Biaxial strain in the (001) plane as a control parameter for the band gap of SiGeO4 (C2)

Calculations with PBEsol+D3(BJ) in GPAW 26.7.0 are used to find the biaxial strain in the (001) plane at which the band gap of SiGeO4 (C2) is 4.200 eV, within 0.010 eV. The calculations were performed on structures relaxed beforehand with PBE. Runs can be performed at 0, +1.5, +3 and +4.5 % and at no other settings.

The initial run is made at +1.5 % and yields 4.423 eV. This exceeds the target. To establish which way the value changes, a second run is made at 0 %, with the result 4.481 eV.

The value moved away from the target. Reversing direction, the run at +3 % gives 4.332 eV. The straight line through the two most recent results meets the target at roughly +5.7 %. At +4.5 %, the nearest setting that can be used, the calculation gives 4.200 eV. With this result inside the tolerance, the search ends.